Our task is to find the pressure at which ZnNiSn2 (P-3m1) has a Fermi velocity of 9.447 ×10⁵ m/s, within 0.040 ×10⁵ m/s. We shall do this by running LDA calculations in CP2K. You cannot pick any setting you like, though. A run can be carried out at 0, 2.5, 5 and 7.5 GPa only.

Our first calculation is at 7.5 GPa. The result is 9.699 ×10⁵ m/s.

Our first run sat at one end of the range of settings, and the value it gave was too high. The only way forward is towards the other end, so we try 5 GPa next and obtain 9.534 ×10⁵ m/s.

That step was in the right direction but fell short, so we continue to 0 GPa, which gives 9.125 ×10⁵ m/s.

Because the target sits between the results at 0 GPa and 5 GPa, we run at 2.5 GPa next. The result is 9.345 ×10⁵ m/s.

The search stops here without a setting that works. For 2.5 GPa and 5 GPa, which sit side by side among the available settings, the results lie either side of 9.447 ×10⁵ m/s but both fall outside the tolerance. The better of the two is 5 GPa, at 9.534 ×10⁵ m/s. A straight line between them crosses the target at about 3.8 GPa.